Among 11 films with (11-20) faces, we look for one with an electron affinity of 3.98 eV, to within 0.06 eV. Candidates are calculated one after another with LDA in GPAW. The structures used here are those relaxed with PBE.

The table gives the band gap of the candidates, taken from earlier calculations.

```
candidate,crystal structure,film,band gap (eV)
ZnTe(11-20),wurtzite,4.4 Å,2.82
In3SbP2(11-20),P3m1,6.6 Å,0.53
GaInSbP(11-20),R3m,8.6 Å,0.83
GaInSb2(11-20),P3m1,9.1 Å,0.89
Cd2SeS(11-20),R-3m,4.0 Å,0.97
AlGaPN(11-20),P3m1,7.1 Å,0.96
TiHgN2(11-20),P3m1,3.4 Å,1.59
AlGaBiAs(11-20),R3m,8.6 Å,0.56
CdSnSb2(11-20),R3m,4.7 Å,0.70
ZnBeO2(11-20),P3m1,8.9 Å,2.35
MgCdSeS(11-20),P3m1,8.4 Å,1.96
```

Earlier results for films with (11-20) faces show that those with a larger band gap mostly have a smaller electron affinity. This guides the choice of the next candidate. For Cd2SeS(11-20), the first candidate, the calculated electron affinity is 4.61 eV. Since the value exceeds the target, we move to a larger band gap and take MgCdSeS(11-20), whose band gap is 1.96 eV. The result is 4.32 eV. The last result is too high, so the next candidate has a larger band gap: ZnBeO2(11-20), with 2.35 eV. It gives 3.99 eV. The result is within the tolerance, so this is the crystal that was looked for.